At which biaxial strain in the (001) plane does the in-plane stress of AlGaCu2O4 (Imm2) reach 4.16 GPa, within 0.50 GPa? Calculations with r2SCAN in VASP answer the question. Calculations are available only at -1, -0.5, +0.5 and +1 %.

The calculation at -1 %, the first in the series, gives -4.81 GPa. The value found up to this point is too low. More stretching needs more tensile stress, so the search moves to +0.5 %, where the result is 2.23 GPa. Drawing a straight line through the last two results puts the target near +0.91 %. The run is made at +1 %, the nearest available setting, and gives 4.38 GPa. The result is within the tolerance, and with that the search is complete after three runs.